Our candidates are 13 crystals that contain arsenic. The goal is a Young's modulus of 49.28 GPa, within 3.00 GPa. Each calculation uses PET-OMat-S+D3(BJ) in UPET and covers one crystal.

The table below lists the formation energy for every candidate, taken from earlier calculations.

| candidate | formation energy (eV/atom) |
|---|---|
| Ga2CdSiAs4 (I-42m) | −0.17 |
| Ga4Sb2AsP (P-4m2) | −0.17 |
| In7Sb3As4 (R3m) | −0.09 |
| AlGa2In2AsP4 (Cm) | −0.32 |
| Cd2AsBr (R3m) | −0.33 |
| Ga4In4Sb4As3P (P3m1) | −0.13 |
| Al5GaSb2As4 (P1) | −0.26 |
| AlGa4AsP4 (Cm) | −0.41 |
| Cd2Sn2AsP3 (C2) | −0.07 |
| Cd2GeSnAsP3 (P1) | −0.06 |
| GaInAs2 (P3m1) | −0.19 |
| Al3In2AsP4 (R3m) | −0.37 |
| B4AsP3 (R3m) | −0.33 |

We can lean on earlier results for crystals that contain arsenic. In those, crystals with a higher formation energy mostly had a lower Young's modulus. The choice follows this trend. Our first calculation is for AlGa4AsP4. It gives 119.20 GPa. We are above the target. So we look for a higher formation energy. AlGa2In2AsP4, at −0.32 eV/atom, gives 98.17 GPa. Too high. The next candidate should have a higher formation energy. We choose GaInAs2, whose formation energy is −0.19 eV/atom, and get 76.01 GPa. That is too high. So next we pick a crystal with a higher formation energy: Ga4In4Sb4As3P, at −0.13 eV/atom. It gives 66.93 GPa. The result is too high. We move to a higher formation energy and take In7Sb3As4 (−0.09 eV/atom). It gives 50.98 GPa. Target met: In7Sb3As4 comes out at 50.98 GPa. In total we made five runs.